Runs with r2SCAN in VASP determine the biaxial strain in the (001) plane at which HfTiO4 (Pmmm) has a strain normal to the plane of 0.8 %, within 0.1 %. Only the settings -2, -1, +1 and +2 % are available for this search.

The initial setting is +1 %, and the result is -0.4 %. The current value is too low. It is known that a crystal that is stretched in a plane usually gets thinner across it. This points the search to -1 %, and the run there gives 0.4 %. By a linear estimate from the last two runs, the target lies at about -2.0 %. At the nearest setting, -2 %, the result is 0.8 %. With this result inside the tolerance, the search concludes after three runs.